Searching films with (0001) faces for a target ionisation energy

In this example we had 14 films with (0001) faces and wanted to find one with an ionisation energy of 6.100 eV, within 0.100 eV. We calculated the ionisation energy with PBEsol in CP2K 2026.2, one candidate at a time.

The band gap of each candidate was already known from earlier calculations. We listed these values in the table below.

```
candidate       crystal structure                    film  band gap (eV)
Al2O3(0001)                  R-3c                   4.3 Å           3.52
GeO2(0001)                 P3_221                   7.6 Å           2.56
Ge3N4(0001)                P6_3/m                   7.7 Å           0.73
AlN(0001)                P6_3/mmc                  10.5 Å           3.42
SiO2(0001)                      –   9 Å, O at the surface           3.64
Ga2Se3(0001)               P6_122                   6.4 Å           1.66
AlCoO3(0001)                  R-3                  17.1 Å           0.68
Ga2O3(0001)                  R-3c                   9.0 Å           2.66
AlGaO3(0001)                  R-3                  17.7 Å           3.74
Rh2S3(0001)                  R-3c                  10.6 Å           0.37
Si5S2O8(0001)                   –   9 Å, S at the surface           2.84
Te(0001)                   P3_121                   6.0 Å           0.55
In2O3(0001)                  R-3c                  14.5 Å           1.20
Si5Se2O8(0001)                  –  9 Å, Se at the surface           2.33
```

We used a trend seen in earlier results for films with (0001) faces: those with a larger band gap mostly had a higher ionisation energy. This guided which candidate we picked. As the first candidate we took Ga2O3(0001). The result was 7.103 eV. We were above the target. Following the rule of thumb, we tried In2O3(0001), whose band gap of 1.20 eV is smaller. The result was 6.453 eV. The last two results defined a straight line, which met the target at a band gap of about 0.41 eV. We chose Rh2S3(0001) (0.37 eV) as the closest match and obtained 5.276 eV. A straight line through the last two results put the target at a band gap of about 0.95 eV. Of the candidates left, Ge3N4(0001) came nearest (0.73 eV), and it gave 6.059 eV. That was close enough, and we had found the crystal we were after.